# Finding the pressure at which SiC (P3m1) reaches a target lattice parameter a

This search varies the pressure for SiC (P3m1) until its lattice parameter a comes within 0.0020 Å of 3.0668 Å. Each run uses PBEsol in Quantum ESPRESSO. Runs are possible only at 0, 2.5, 5 and 7.5 GPa.

At 0 GPa, the first result is 3.0787 Å.

The current result is too high. It is known that pressure usually shortens the lattice parameters. This points to 2.5 GPa, which gives 3.0675 Å.

The result is close enough to the target of 3.0668 Å. The search stops here.